The mean nearest-neighbour distance of crystals of space group P6_3/mmc and a search for a chosen value

Among 11 crystals of space group P6_3/mmc, I searched for the one whose mean nearest-neighbour distance is 2.608 Å, with a tolerance of 0.030 Å. I calculated the mean nearest-neighbour distance for each candidate in turn using PBEsol in VASP 6.6.1.

For every candidate the mean atomic mass was known beforehand, as shown in the table.

| candidate | mean atomic mass (u) |
|---|---|
| Ru3Mo | 99.8 |
| Be2Os | 69.4 |
| Sc2GaC | 42.9 |
| VN | 32.5 |
| CaCuBi | 104.2 |
| Co2W | 100.6 |
| Nb2Al3Ir | 76.5 |
| FeMoSn | 90.2 |
| YGaO3 | 41.3 |
| EuCuSb | 112.4 |
| TaBeSi | 72.7 |

Earlier results for crystals of space group P6_3/mmc show that those with a higher mean atomic mass mostly have a larger mean nearest-neighbour distance. I used this to guide my choice.

I began the search with EuCuSb and obtained 2.795 Å. This was too high, so I chose a crystal with a lower mean atomic mass next: FeMoSn, whose mean atomic mass is 90.2 u. It gave 2.604 Å. This crystal matches the target of 2.608 Å within the tolerance, which ended my search.